# W3MoO12 (P4/mmm) and its volume per atom: a scan of biaxial strain in the (001) plane

The aim is to find the biaxial strain in the (001) plane at which the volume per atom of W3MoO12 (P4/mmm) reaches 14.63 Å³, to within 0.03 Å³. This is determined from calculations with SevenNet-0 in SevenNet. Calculations are available only at -1, -0.5, 0, +0.5 and +1 %.

Starting at 0 %, the result is 14.38 Å³. At this stage the result is too low. It is known that stretching a crystal usually gives it more volume, so the search moved to +0.5 %, which gave 14.51 Å³.

A straight line through the last two runs reaches the target at about +0.96 %. The nearest available setting is +1 %, which gives 14.64 Å³. That is close enough to the target of 14.63 Å³, and the search stops after three runs.